Matching a set minimum direct gap within crystals that contain arsenic

This entry identifies which of 12 crystals that contain arsenic has a minimum direct gap of 1.6 eV, within 0.1 eV. It calculates the minimum direct gap for one candidate at a time with r2SCAN+D3(BJ)-ATM in the unnamed code. Each candidate already has a calculated volume per atom from earlier work, listed here:

| candidate | volume per atom (Å³) |
|---|---|
| Al2Ga4As3P3 (P1) | 21.317 |
| Al3AsP2 (P3m1) | 21.085 |
| GaAl3As4 (Amm2) | 22.608 |
| In2AsP (P-4m2) | 26.780 |
| TaAsBr8 (P2/m) | 30.101 |
| CdGeAs2 (I-42d) | 24.944 |
| Al2Ga2InAs5 (Imm2) | 23.606 |
| Ga3Sb2As (I-4m2) | 26.414 |
| Ca2AsH3O6 (P-62m) | 10.725 |
| Ga3SbAs2 (I-4m2) | 24.412 |
| ZnSnAsP (R3m) | 23.643 |
| B3Sb2As (P3m1) | 16.440 |

For crystals that contain arsenic, earlier results link a larger volume per atom to a smaller minimum direct gap in most cases. The choice of the next candidate follows this trend.

A calculation for CdGeAs2, the first candidate, gives a minimum direct gap of 0.2 eV. Too low. A candidate with a smaller volume per atom follows, namely B3Sb2As at 16.440 Å³, and yields 0.6 eV. Since the value lies below the target, the search picks Ca2AsH3O6, whose volume per atom of 10.725 Å³ is smaller. It gives 1.6 eV. This crystal is the one the search looks for, so the search stops here.